### Search over strain along [100] under uniaxial stress for the target density of SnSiO4 (C2)

This entry tracks a search for the strain along [100] under uniaxial stress that brings the density of SnSiO4 (C2) to 3.08 g/cm³, within 0.01 g/cm³, using PET-OMat-S calculations in UPET. Bear in mind that we can only look at -2, -1, 0, +1 and +2 %, since those are the settings for which runs can be done here.

At -2 %, the starting point, the result is 3.16 g/cm³. The value so far is too high. Since stretching a crystal usually lowers its density, the next setting to try is -1 %, which gives 3.14 g/cm³. A straight-line estimate through the last two runs lands at about +2.0 %. Since +2 % is the nearest available setting, that was run next, giving 3.06 g/cm³. A straight line through the last two runs reaches the target at about +1.2 %. The nearest available setting is +1 %, which gives 3.08 g/cm³. This is within the tolerance of the target, so the search stops here after four runs.